The aim here is to find the shear strain between [001] and [100] at which MgSiAs2 (I-42d) attains a band gap of 1.547 eV, to within 0.007 eV. The answer comes from calculations with EV93, run in VASP 6.6.1. The geometries were not optimised in these calculations but taken from an earlier relaxation with r2SCAN. Within this study, a crystal can be computed at 0, +1.8, +3.6 and +5.4 % only.

Starting at 0 % gives a value of 1.617 eV. With the extreme setting of the first run giving too high a result, every remaining candidate lay on a single side of it. Of these, +3.6 % was tried next, and the calculation returned 1.546 eV. This meets the target within the tolerance, and two runs were needed in all. An interpolation between the calculated points places the exact value of 1.547 eV near +3.55 %.